## Choosing the strain along [010] under uniaxial stress that gives Ga3AlN4 (Pm) its target mean nearest-neighbour distance

Find the strain along [010] under uniaxial stress that brings the mean nearest-neighbour distance of Ga3AlN4 (Pm) to 1.914 Å within 0.001 Å. Calculations use PBEsol in VASP 6.6.1. Only -1.2, 0, +1.2 and +2.4 % may be used as settings for the runs.

A first calculation at 0 % yields 1.918 Å.

The current result is too high. Given that stretching a crystal usually moves its atoms apart, -1.2 % is the sensible next choice, and it yields 1.914 Å.

That is close enough to the target, so we stop here.